# Searching among crystals that contain oxygen for a given longitudinal speed of sound

To find which of 10 crystals that contain oxygen has a longitudinal speed of sound of 7.098 km/s within 0.100 km/s, candidates are calculated one at a time with SevenNet-0 in SevenNet.

The table below gives the mean atomic mass of every candidate, which is known in advance.

| candidate | mean atomic mass (u) |
|---|---|
| Ba2SnPbO6 (P4/mmm) | 69.66 |
| WMoO6 (P2_1) | 46.97 |
| SnO2 (P4_2/mnm) | 50.24 |
| Ba2ZrHfSO5 (Imma) | 65.64 |
| LuScTa2O8 (Cm) | 59.15 |
| MgZnSi4O10 (Amm2) | 22.63 |
| ZrHfSiGeO8 (Pmmm) | 41.54 |
| Si2GeSnO8 (P2/m) | 31.29 |
| In6IrSn2O8 (Fm-3m) | 73.33 |
| NaLaZr2O6 (P4/mmm) | 44.03 |

Among crystals that contain oxygen, a higher mean atomic mass has mostly gone with a lower longitudinal speed of sound in earlier results, and the search uses this as a guide.

For the first candidate, Ba2SnPbO6, the result is 5.257 km/s. That is too low, so a crystal with a lower mean atomic mass comes next: SnO2, whose mean atomic mass is 50.24 u. It gives 6.397 km/s. On a straight line through the two latest results, the target corresponds to a mean atomic mass near 38.30 u. Next is ZrHfSiGeO8, the closest of those left at 41.54 u. It gives 7.422 km/s. Joining the last two results with a straight line points to a mean atomic mass of roughly 44.29 u. Of those left, NaLaZr2O6, at 44.03 u, is nearest. It gives 7.082 km/s. This crystal is the one that was looked for, so the search ends after four runs.